### Thickness of a film with (100) faces needed for a chosen density of states near the Fermi level in TaWN2 (Imm2)

Which thickness of a film with (100) faces brings the density of states near the Fermi level of TaWN2 (Imm2) to 0.37 states/eV per atom? We accept results within 0.03 states/eV per atom. Each run is done with Quantum ESPRESSO at the PBE level. Runs can be done at 4.4, 5.8, 7.3 and 8.8 Å and nowhere else. Any answer has to come from one of these settings.

Run 1 is at 7.3 Å and gives 0.49 states/eV per atom. Too high so far. We do not yet know which way to move, so we test 8.8 Å. This gives 0.36 states/eV per atom. The target is met at 8.8 Å, which gives 0.36 states/eV per atom. The search took two runs.